The goal is a volume per atom of 28.70 Å³ for InSn (I-4m2), within 0.10 Å³. We vary the share of Sn replaced by Pb and calculate with PBEsol in the unnamed code. Calculations are available only at 0, 25, 50, 75 and 100 %.

We start at 0 %. This gives 26.48 Å³. The search began at an end of the available settings. That result falls short of the target. The next candidate is 25 %, on the only side left. It yields 27.08 Å³. A linear estimate from the last two runs gives about 93 %. We run at 100 %, the closest setting, and obtain 28.74 Å³. The tolerance is met, and the search ends here.